I look for the biaxial strain in the (010) plane that gives WMo3 (C2/m) a volume per atom of 15.703 Å³, within 0.010 Å³. Method: PET-OMat-S, run in UPET 0.3.1. I can only run the calculation at -1.5, -1, -0.5 and 0 %.

Starting point -1.5 %. Result: 15.618 Å³. The value so far is too low. Since stretching a crystal usually gives it more volume, I moved to -0.5 %, which gave 15.796 Å³.

Drawing a straight line through the last two results, I expect the target at about -1.02 %. At -1 %, the nearest setting, the result is 15.707 Å³. That is within the tolerance, so I stop here.

The runs described above, in the order they were made:

| strain (%) | volume per atom (Å³) |
|---|---|
| -1.5 | 15.618 |
| -0.5 | 15.796 |
| -1 | 15.707 |